Calculations with PBE in CP2K are used to find which of 10 crystals of space group Pm-3 reaches a density of states near the Fermi level of 0.7 states/eV per atom, within 0.1 states/eV per atom. We go through the candidates one by one. These results rest on structures relaxed with PBEsol, which is another method than the one used here.

The mean atomic mass of every candidate is known beforehand and is shown below.

```
candidate  mean atomic mass (u)
Ti6CuIr                      68
Ti6ZnNi                      51
CoAgMo6                      93
ZnNiW6                      153
CoPtMo6                     104
AlGaW6                      150
Nb6ZnNi                      85
V6FePt                       70
V6AlGe                       51
V6FeAu                       70
```

A trend from earlier results guides the choice. Among crystals of space group Pm-3, those whose mean atomic mass is higher mostly have a density of states near the Fermi level that is lower.

First in line is Nb6ZnNi. The calculated density of states near the Fermi level is 1.4 states/eV per atom. Too high. To bring the value down, we move to a higher mean atomic mass. The next candidate is ZnNiW6 with 153 u, and it gives 0.7 states/eV per atom. The result lies within the tolerance, so we have found the crystal we wanted after two runs.